A screen of crystals that contain cobalt for a chosen Young's modulus

Target: a Young's modulus of 104 GPa, within 4 GPa, from a pool of 8 crystals that contain cobalt. Each run covers one candidate, using BEEF-vdW in VASP.

The table below lists the formation energy for each candidate, as known from earlier calculations.

| candidate | structure | formation energy (eV/atom) |
|---|---|---|
| Fe2CoGe | F-43m | −0.148 |
| GaFeCo2 | Heusler | −0.230 |
| ZnFeCo2 | Heusler | −0.042 |
| Fe2CoSn | F-43m | 0.020 |
| In2Co | P4/mmm | 0.077 |
| Fe2CoPb | F-43m | 0.380 |
| InFeCo2 | Heusler | 0.071 |
| FeCo2Pb | Heusler | 0.339 |

Earlier results for crystals that contain cobalt show that those with a higher formation energy mostly have a lower Young's modulus. This guides the choice of candidates. A first run on Fe2CoGe yields 206 GPa. Too high. Moving to a higher formation energy, we try FeCo2Pb (0.339 eV/atom) and get 114 GPa. Above target, so we choose a higher formation energy. Fe2CoPb (0.380 eV/atom) gives 103 GPa. This crystal is the one sought, so the search ends after three runs.